### Finding the share of Hf replaced by V that gives Hf4CN (Cmmm) a chosen lattice parameter c

At which share of Hf replaced by V does the lattice parameter c of Hf4CN (Cmmm) reach 3.271 Å, within 0.004 Å? Calculations with r2SCAN in VASP 6.6.1 answer this. Calculations are available only at the following settings: 0, 6.25, 12.5 and 25 %.

We start at 25 % and obtain 3.205 Å. Since the first run already sat at one end of the range of settings and its value was too low, the remaining candidates all lie on one side of it. Of these, 6.25 % comes next, and it gives 3.271 Å. The result lies within the tolerance, so no further runs are needed.